The question is which of 14 crystals that contain oxygen has an electronic permittivity of 5.015, within 0.100. We calculate the electronic permittivity one candidate at a time, with PBE in VASP. The following table lists the band gap for each candidate, taken from earlier calculations.

| candidate | structure | band gap (eV) |
|---|---|---|
| Al2O3 | R-3 | 5.649 |
| YMgGaO4 | I4mm | 3.013 |
| La2AlBiO6 | R-3 | 1.998 |
| MgTiO3 | cubic perovskite | 1.585 |
| HfSi2SnO8 | Pmmm | 1.731 |
| Ba3HfTi2O9 | P-3m1 | 2.130 |
| TiSiO4 | I4_1md | 1.565 |
| SiGeSn2O8 | Imm2 | 1.380 |
| HfSiO4 | I-4m2 | 4.057 |
| LaGaO3 | R-3c | 3.327 |
| NaTaO3 | Amm2 | 2.340 |
| SiPbO3 | cubic perovskite | 1.232 |
| Na2LiN3O6 | Imm2 | 2.243 |
| Sr3CaPtO6 | R-3c | 2.300 |

In earlier results for crystals that contain oxygen, the band gap and the electronic permittivity mostly move in opposite directions: a larger band gap tends to come with a lower electronic permittivity. This informs which candidate we take. First we calculate MgTiO3 and obtain 6.416. That is too high, so we turn to a crystal with a larger band gap: YMgGaO4, whose band gap is 3.013 eV. It gives 4.255. The straight line through the two most recent results meets the target at a band gap near 2.511 eV. So NaTaO3 is next, at 2.340 eV, and it gives 5.086. With this crystal the target of 5.015 is met, and the search ends after three runs.